Finding the pressure that gives HfSnO4 (P-4m2) the wanted band gap

The aim is to find the pressure at which HfSnO4 (P-4m2) reaches a band gap of 3.57 eV, to within 0.02 eV. We use HSE06 calculations, run in VASP 6.6.1. For the structures, we relied on a prior relaxation with PBEsol. The settings we can compute are limited to 0, 5, 10, 15 and 20 GPa.

The starting point is 0 GPa, with a result of 3.31 eV. A first run at the outermost setting gave a value that was too low. The only way to go from there is toward the other end, so we tried 10 GPa next and got 3.56 eV. This meets the target of 3.57 eV within the tolerance, so no further runs are needed.